The question is which of 16 crystals of space group Pm that contain sulfur has a shear modulus of 26.3 GPa, within 1.0 GPa. To answer it, the shear modulus is calculated with MACE-MPA-0+D3(BJ) in MACE 0.3.16, one candidate after the other. Earlier calculations give the volume per atom for every candidate, as shown in the table.

| candidate | volume per atom (Å³) |
|---|---|
| AlGa3In4Se4S4 | 25.901 |
| Zn2CdHgSe3S | 24.890 |
| W3MoTe3SeS4 | 20.376 |
| In4TeSe2S | 30.580 |
| Zn5HgS6 | 20.478 |
| W3MoTe2Se2S4 | 20.037 |
| Hf2Se3S | 23.253 |
| Zn3Cd2HgS6 | 22.309 |
| Th2Se3S3 | 26.399 |
| Ga4Te2SeS | 26.134 |
| Bi4Te3Se2S | 30.863 |
| Bi2Sb2Te5S | 31.678 |
| Sb4Te2SeS3 | 27.839 |
| W3MoTeSe3S4 | 19.650 |
| In4Te3S | 33.377 |
| Zn4CdHgS6 | 21.380 |

Earlier results for crystals of space group Pm that contain sulfur show that those with a larger volume per atom mostly have a lower shear modulus. This guides the choice of candidates.

The first candidate is W3MoTe3SeS4, and its shear modulus comes out as 36.4 GPa. To bring the value down, the search moves to a larger volume per atom. With 24.890 Å³, Zn2CdHgSe3S is chosen, and it gives 17.1 GPa. A linear estimate based on the last two results points to a volume per atom of about 22.738 Å³, and Zn3Cd2HgS6, the nearest remaining candidate at 22.309 Å³, yields 21.4 GPa. This is too low, so a crystal with a smaller volume per atom is tried next: Zn5HgS6, whose volume per atom is 20.478 Å³. It gives 26.2 GPa. That matches the target of 26.3 GPa, so this is the crystal that was sought.